# Search over thickness of a film with (11-20) faces for a target mean nearest-neighbour distance of GaBAs2 (R3m)

The target was a mean nearest-neighbour distance of 2.175 Å, within 0.002 Å, for GaBAs2 (R3m), to be reached by choosing the thickness of a film with (11-20) faces. The calculations were done with PET-OMat-S in UPET. Only 3.7, 7.5, 11.2 and 14.9 Å were available as settings for the runs.

A first run was made at 3.7 Å, giving 2.110 Å.

The value from the first run, made at the edge of the available settings, was too low. This left settings on one side only. 11.2 Å came next and gave 2.174 Å. That value was close enough to 2.175 Å, and the search stopped there, having taken two runs.